### Screening crystals that contain gallium for a target Debye temperature

We seek a crystal with a Debye temperature of 405.9 K, within 10.0 K, among 8 crystals that contain gallium. Each candidate is calculated in turn with PBE+rVV10L, using VASP 6.6.1.

The following table gives the known mean atomic mass of each candidate.

| candidate | structure | mean atomic mass (u) |
|---|---|---|
| Ga2AsP | P-4m2 | 61 |
| GaP | zinc blende | 50 |
| Sc3GaSi | Pm-3m | 47 |
| Sc3GaGe | Pm-3m | 55 |
| GaAs | zinc blende | 72 |
| Sc3GaC | Pm-3m | 43 |
| GaSb | zinc blende | 96 |
| GaN | zinc blende | 42 |

For crystals that contain gallium, the Debye temperature has mostly decreased as the mean atomic mass increased in earlier results. The choice of the next candidate follows this pattern. Sc3GaGe is calculated first. The result is 361.7 K. Since the result is too low, a candidate with a lower mean atomic mass is chosen. Sc3GaSi has a mean atomic mass of 47 u and gives 404.5 K. This crystal meets the target of 405.9 K within the tolerance. Two runs were needed in total.